Suppose a volume per atom of 18.153 Å³ is required, within 0.200 Å³. Which of 9 crystals that contain copper provides it? We calculate candidates one at a time, using SIESTA with PBEsol+D3(BJ). The mean atomic mass of each candidate is already known and listed below.

\begin{tabular}{lrr}
\hline
candidate & structure & mean atomic mass (u) \\
\hline
ZnCu2GeSe4 & I-4 & 73 \\
Zn2Cu4GeSnSe8 & C2 & 76 \\
GaCuTe2 & I-42d & 97 \\
CdCu2SnSe4 & I-4 & 84 \\
Cu2HgSnSe4 & I-4 & 95 \\
Cu2Se & Pn-3m & 69 \\
Cu2S & Pn-3m & 53 \\
CuCl & wurtzite & 49 \\
Cs2CuBiF6 & Fm-3m & 65 \\
\hline
\end{tabular}

Here we rely on earlier results for crystals that contain copper, in which a higher mean atomic mass mostly goes together with a larger volume per atom. A first calculation on CdCu2SnSe4 returns 23.920 Å³. To bring the value down, Cu2S is calculated (mean atomic mass 53 u, lower): 18.687 Å³. From a linear estimate, the target corresponds to a mean atomic mass near 50 u. The closest remaining crystal is CuCl, at 49 u, and its result is 18.221 Å³. Here we have found the crystal in question, and no further run is needed.